Sequential CHGNet 0.3.0 calculations in the chgnet package are used to identify, among 12 crystals of two elements, a crystal with an elastic constant C13 of 195.2 GPa within 7.0 GPa. The volume per atom of the candidates, known from previous calculations, is listed below.

```
candidate	structure	volume per atom (Å³)
Na3P	P6_3/mmc	23.6
MoSi2	P6_222	13.6
GaP	wurtzite	20.8
Na3Sb	P6_3/mmc	30.4
AuPt	P4/mmm	16.9
CdPd	WC type	17.9
NbSi2	P6_222	14.8
NbN	I4_1md	11.1
HfO2	P4_2/mnm	12.7
CaPd5	P6/mmm	18.6
InP	wurtzite	26.4
SiO2	P4_2/mnm	8.0
```

Candidates are ordered using a trend found earlier for crystals of two elements, in which a larger volume per atom mostly goes with a lower elastic constant C13.

For NbN, the first candidate, the calculated elastic constant C13 is 374.6 GPa. The next candidate, Na3P, has a larger volume per atom of 23.6 Å³, chosen because the last result was too high. Its result is 15.4 GPa. A straight line through the last two results places the target at a volume per atom of about 17.3 Å³. The closest remaining candidate is AuPt (16.9 Å³), which gives 192.7 GPa. This crystal is therefore identified as the one sought, and no further candidates are examined.